The mean nearest-neighbour distance of Cu2Te (antifluorite) is to be brought to 2.6931 Å, within 0.0040 Å, by adjusting the pressure. Each run is a PBE calculation in SIESTA 5.4.2. Calculations are available at the following settings only: 0, 3, 6 and 9 GPa.

At 9 GPa, the starting point, the result is 2.6086 Å. The search has so far produced a value that is too low. Because pressure usually brings the atoms closer together, it proceeds to 3 GPa, where the result is 2.6608 Å.

From the last two runs, a linear estimate puts the target at about -0.7 GPa. At 0 GPa, the nearest setting to this, the result is 2.6929 Å. This falls within the tolerance of the target, so the search ends.